## Finding the pressure that gives Ba2NbBiO6 (P4/mmm) a chosen change in volume per atom

We want the change in volume per atom of Ba2NbBiO6 (P4/mmm) to come to -7.2 %, give or take 0.5 %, by changing the pressure. Each run is a calculation with PET-MAD-S 1.6 in UPET. Only the following settings are available for runs: 4, 8, 12 and 16 GPa.

The first run, at 16 GPa, gives -10.1 %. An initial calculation at the limit of the range gave a value below the target. Only settings in one direction are therefore left, and 8 GPa follows with -5.8 %. Drawing a straight line through the last two results, we expect the target near 10.6 GPa. We run at 12 GPa, the closest setting available, and obtain -8.1 %. The available settings 8 GPa and 12 GPa are neighbours, and the target of -7.2 % lies between their results, yet neither result is within the tolerance. The closest of the two is 12 GPa, with -8.1 %. A straight line between the two results reaches the target at about 10.4 GPa.